A crystal with a set mean nearest-neighbour distance among crystals of three elements

Target: a mean nearest-neighbour distance of 2.64 Å, within 0.03 Å. Candidates: 11 crystals of three elements. Method: LDA in VASP 6.6.1, one candidate per run. The table lists the known mean atomic mass of each candidate.

<table>
<tr><th>candidate</th><th>mean atomic mass (u)</th></tr>
<tr><td>Sb4Te3Se3 (Cm)</td><td>110.7</td></tr>
<tr><td>ZnCd3O4 (Cm)</td><td>58.3</td></tr>
<tr><td>LaFe4P12 (Im-3)</td><td>43.2</td></tr>
<tr><td>CdHg2Te3 (C222)</td><td>149.4</td></tr>
<tr><td>Sc2BN3 (C2/m)</td><td>23.8</td></tr>
<tr><td>PbSnS2 (P2_1/c)</td><td>97.5</td></tr>
<tr><td>InCuSe (Cmme)</td><td>85.8</td></tr>
<tr><td>Sc2GaN3 (Immm)</td><td>33.6</td></tr>
<tr><td>Zr4As5P3 (Pm)</td><td>69.4</td></tr>
<tr><td>HfCdN2 (P3m1)</td><td>79.7</td></tr>
<tr><td>TiWN (P3m1)</td><td>81.9</td></tr>
</table>

For crystals of three elements, earlier results show mean atomic mass and mean nearest-neighbour distance mostly rising together. A higher mean atomic mass therefore points to a larger mean nearest-neighbour distance.

First calculated is TiWN: 2.06 Å.

A higher mean atomic mass should raise the result, so CdHg2Te3 (149.4 u) follows and gives 2.79 Å.

The value exceeds the target, which points to a lower mean atomic mass. Sb4Te3Se3, with 110.7 u, gives 2.87 Å.

The value of Sb4Te3Se3 went the wrong way, so the mean atomic mass does not settle the result on its own. The search continues. A lower mean atomic mass should lower the result, so InCuSe (85.8 u) follows and gives 2.41 Å.

By a linear estimate from the last two results, the target lies near a mean atomic mass of 98.2 u. The closest candidate left is PbSnS2 (97.5 u), which yields 2.63 Å.

This crystal fits the target, and no further candidates are needed.